Screening films with (001) faces by electron affinity

We look for a crystal among 14 films with (001) faces with an electron affinity of 1.738 eV. A deviation of up to 0.100 eV is accepted. Each candidate is calculated separately with GPAW at the PBEsol level. Earlier calculations give the band gap of each candidate. The table below lists them.

| candidate | crystal structure | film | band gap (eV) |
|---|---|---|---|
| KAuCl2(001) | – | 12 Å, Au at the surface | 0.696 |
| YWN3(001) | C2/c | 11.6 Å | 1.630 |
| PbSO3(001) | Pnma | 6.8 Å | 3.409 |
| Na4SnS4(001) | P-42_1c | 13.9 Å | 2.064 |
| NaAsHF5(001) | – | 8 Å, H at the surface | 5.557 |
| ZrSO(001) | P2_13 | 8.5 Å | 1.967 |
| Mg3Zn2O5(001) | Immm | 22.5 Å | 1.388 |
| SiO2(001) | P4_12_12 | 8.7 Å | 3.617 |
| TaNO(001) | C2/m | 12.8 Å | 1.625 |
| Si2Ge(001) | C2/m | 10.0 Å, H-capped | 1.154 |
| PbS(001) | rock salt | 14.8 Å | 0.629 |
| BaLa2ZrO6(001) | P2_1/c | 9.0 Å | 2.590 |
| MgO(001) | rock salt | 8.4 Å | 3.631 |
| Si(001) | C2/m | 11.0 Å, H-capped | 0.952 |

In earlier results for films with (001) faces, candidates whose band gap is larger mostly have an electron affinity that is smaller. We rely on this when choosing.

For Mg3Zn2O5(001), the first candidate, we get 2.926 eV.

The result is above the target. The next candidate should have a larger band gap. We take BaLa2ZrO6(001), whose band gap is 2.590 eV, and get 1.756 eV.

The result is close enough to the target. So this crystal is the one we wanted.